Target: a minimum direct gap of 1.28 eV for Nb2PbBi2O9 (I4/mmm), within 0.04 eV, to be reached by adjusting the pressure. Runs use optB88-vdW in CP2K. Geometries come from an earlier relaxation with PBE+D3(BJ). The settings open to us are limited to 0, 4, 8 and 16 GPa.

At 8 GPa the result is 1.70 eV. The value is above the target. A single run says nothing about direction, so 0 GPa is tried as well and gives 2.17 eV. A straight line through the last two runs reaches the target at about 15.1 GPa. The nearest available setting is 16 GPa, which gives 1.29 eV. This is within the tolerance, so the search ends.